Using PBE in VASP, we searched for the biaxial strain in the (0001) plane at which Ta3V8W (R3m) has an in-plane stress of 4.0 GPa, within 0.6 GPa. Only -2.4, -1.2, +1.2 and +2.4 % are available as settings for the runs.

We started at -2.4 %. This gives -7.8 GPa. The current result is too low. Because more stretching needs more tensile stress, the search moved to -1.2 %, which gave -3.5 GPa. From a straight line through the last two results, the target lies at about +0.9 %. At +1.2 %, the closest setting, the value is 2.9 GPa. The step was in the right direction but too short. A run at +2.4 % gives 5.9 GPa. Neither +1.2 % nor +2.4 % gives a result within the tolerance, although the two settings are neighbours and the target of 4.0 GPa lies between their results. The best result is 2.9 GPa, for +1.2 %. A straight line through both results reaches the target at roughly +1.6 %.